**Finding the biaxial strain in the (001) plane at which Ga3AlN4 (Cm) has the band gap we want**

Take Ga3AlN4 (Cm). We change its biaxial strain in the (001) plane until the band gap is 3.49 eV, within 0.02 eV. The calculations are HSE06@PBE, done in GPAW 26.7.0. All structures had already been relaxed with PBE. The values here were calculated on those structures. Nothing between the listed points is computed. The available settings are -1, 0, +1 and +2 %.

We start at +2 %. The result is 3.14 eV.

At the extreme setting used first, the computed value is too low. The remaining settings lie on a single side, and 0 % is taken next. It gives 3.49 eV. That meets the target. At 0 % the value is 3.49 eV. It took two runs.